Looking through crystals that contain tungsten for a given density

Using r2SCAN+D3(BJ) in VASP, we calculate the density of 11 crystals that contain tungsten one by one until a value of 8.3 g/cm³, within 0.1 g/cm³, is found.

The table below gives the mean atomic mass of each candidate, which is known beforehand.

| candidate | mean atomic mass (u) |
|---|---|
| ReW3Se3S5 (P3m1) | 95 |
| W4Te3Se5 (Pm) | 126 |
| WO3 (Cmcm) | 58 |
| PtWTe4 (P2_1/m) | 148 |
| TiNbReWS8 (Pmm2) | 64 |
| W3MoTe4Se4 (Cm) | 123 |
| W4Se7S (P3m1) | 110 |
| HfW2MoSe8 (P1) | 106 |
| ReWTe2Se2 (P-6m2) | 131 |
| NbW3Se6S2 (P3m1) | 99 |
| W2Se3S (Pmc2_1) | 106 |

Among crystals that contain tungsten, a higher mean atomic mass mostly goes with a higher density, as earlier results show. This tells us which candidates to try first. Starting with PtWTe4, we obtain a density of 9.3 g/cm³. The result lies above the target, and we therefore turn to a crystal with a lower mean atomic mass: W4Te3Se5, whose mean atomic mass is 126 u. It gives 9.3 g/cm³. Since the value is too high, we choose HfW2MoSe8, which has a lower mean atomic mass of 106 u. The calculation yields 8.3 g/cm³. The result agrees with the target within the tolerance, so the search ends with this crystal.